# Matching the mean nearest-neighbour distance of Cd5SeS4 (Imm2) to a target value through the share of Cd replaced by Zn

Calculations with Stillinger-Weber in LAMMPS 22 Jul 2025 are used to find the share of Cd replaced by Zn at which Cd5SeS4 (Imm2) has a mean nearest-neighbour distance of 2.48 Å, to within 0.01 Å. No settings other than 0, 20, 60, 80 and 100 % were considered in the runs.

At 80 %, the first run yields 2.38 Å. This is too low, and the direction of the required change is not known from one run, so a second run is made at 60 %. It gives 2.40 Å.

The setting is moved on in the same direction to 20 %, as the last step was too short. The result is 2.47 Å. At 20 %, a value of 2.47 Å is found, which meets the target. The search required three runs.